# The biaxial strain in the (100) plane at which ZnWO4 (P2/c) reaches a target band gap

The task: find the biaxial strain in the (100) plane at which ZnWO4 (P2/c) has a band gap of 5.389 eV, to within 0.003 eV. We compute with PBE0@PBE in GPAW. We take the crystal structures from an earlier relaxation with PBE. Runs are possible at -2, -1, 0, +1 and +2 %, and at no other setting.

We begin with 0 %. The result is 5.362 eV. Since the value is too low and the direction unknown, we add a run at -2 %. It returns 5.395 eV. The target lies between the results at -2 % and 0 %, so we run at -1 %, between them. It gives 5.381 eV. Neither -2 % nor -1 % gives a result within the tolerance, although the target 5.389 eV lies between them and no setting exists in between. The best available choice is -2 %, with 5.395 eV. A linear estimate puts the target near -1.6 %.